I now ask what pressure brings the volume per atom of Al2BN3 (P6_3mc) to 8.813 Å³, allowing a tolerance of 0.020 Å³. To find out, I carried out a series of PET-MAD-S 1.6 calculations in UPET. The available data are limited to the settings 0, 4, 8 and 12 GPa.

A first calculation at 0 GPa yields 8.952 Å³. The search has so far produced a value that is too high. As pressure lowers the volume per atom, the setting to try next is 4 GPa. Its result is 8.804 Å³.

This lies within the tolerance of the target, so I end the search here, after two runs. By interpolation, the setting that gives exactly 8.813 Å³ lies near 3.76 GPa.